## Mg2Ge (antifluorite): pressure against isotropic strain

Which isotropic strain brings the pressure of Mg2Ge (antifluorite) to 2.6 GPa? We accept results within 0.4 GPa. Each run is done with the unnamed code at the LDA level. Only the settings -3, -2.5, -2, -1.5, -1, +1, +1.5, +2, +2.5 and +3 % are available for runs.

The search begins at +2 %, with a result of -3.0 GPa.

So far the result is too low. From physics, compressing the lattice raises the pressure. The next setting is chosen on the side this points to. -1.5 % gives 2.8 GPa.

That is close enough to 2.6 GPa. We stop after two runs.

For exactly 2.6 GPa, interpolation gives a setting of about -1.379 %.